Using HSE06 in VASP, we search for the thickness of a film with (11-20) faces at which the ionisation energy of KCaCO3F (P-6m2) equals 6.87 eV within 0.01 eV. The structures used here come from an earlier relaxation with PBE. You can only run the calculation at the following settings: 5.2, 7.7, 10.3 and 12.9 Å.

Starting at 12.9 Å, we obtain 7.02 eV. With 7.7 Å, the next run gives 6.96 eV. This is the only direction left, because the first run used the last setting at one end of the range and its value was too high.

The direction was right, the step too small. At 5.2 Å, further along, the result is 6.87 eV. That is close enough to the target of 6.87 eV, and we stop after three runs.